At which share of P replaced by As does AlB2SbP2 (P3m1) reach a Debye temperature of 512.36 K, within 5.00 K? We determine this by PET-OMAD-S calculations with UPET 0.3.1. Keep in mind that calculations are possible at 0, 25, 50, 75 and 100 % and at no other settings.

We start at 75 % and obtain 442.59 K.
This is too low, and one point alone does not tell us which way to move. The second run, at 25 %, gives 489.14 K.
A straight line through the two latest points gives about 0 %. We run the nearest available setting, 0 %, and get 515.77 K.
That is close enough to the target, and no further run is needed.